The aim is to find, among 8 crystals of space group C2, one with a formation energy of -0.833 eV/atom, within 0.030 eV/atom. Candidates are calculated one by one with PBE in VASP. The candidates and their known mean atomic masses:

| candidate | mean atomic mass (u) |
|---|---|
| Nb3WSi2 | 86.45 |
| V3Co3AsP | 54.44 |
| Ti3Pb3S2O2 | 86.13 |
| Zr3Si3N8 | 33.57 |
| HfTaSi2Ge2 | 93.48 |
| AlIn4Sb2As3 | 95.45 |
| KMnP2S7 | 34.58 |
| TiMoBi2O8 | 57.48 |

Earlier results for crystals of space group C2 show that a higher mean atomic mass mostly goes with a higher formation energy. This guides the choice.

1. The search starts with TiMoBi2O8, which gives -1.972 eV/atom.
2. A higher mean atomic mass should raise the result, so AlIn4Sb2As3 (95.45 u) follows and gives -0.212 eV/atom.
3. A straight line through the last two results puts the target at a mean atomic mass of about 82.05 u. Of the remaining candidates, Ti3Pb3S2O2 comes nearest, at 86.13 u, and gives -0.981 eV/atom.
4. A linear estimate gives a mean atomic mass of about 87.92 u for the target. Among those left, Nb3WSi2 with 86.45 u is closest, and its value is -0.472 eV/atom.

After four runs, the search stops without a result. The results and the search rule place the wanted mean atomic mass between 86.13 u and 86.45 u. None of the untried candidates lies in this interval. The nearest value came from Ti3Pb3S2O2: -0.981 eV/atom.